Search over biaxial strain in the (0001) plane for a target volume per atom in GaInSe2 (R3m)

This section follows a search for the biaxial strain in the (0001) plane that brings the volume per atom of GaInSe2 (R3m) to 27.028 Å³, with a tolerance of 0.070 Å³, based on PET-OMat-S+D3(BJ) runs in UPET 0.3.1. Runs are available at 0, +1, +2 and +3 % and at no other settings, which means the setting in question can only be one of these.

Starting at 0 %, the calculation gives 26.795 Å³.

It is known that stretching a crystal usually gives it more volume. With the current value too low, this pointed the search toward +1 %, and the run there gave 27.160 Å³.

The settings 0 % and +1 % sit next to each other and their results enclose 27.028 Å³, but both fall outside the tolerance. Of the two, +1 % comes closest, at 27.160 Å³. A straight line drawn between the results meets the target at roughly +0.6 %.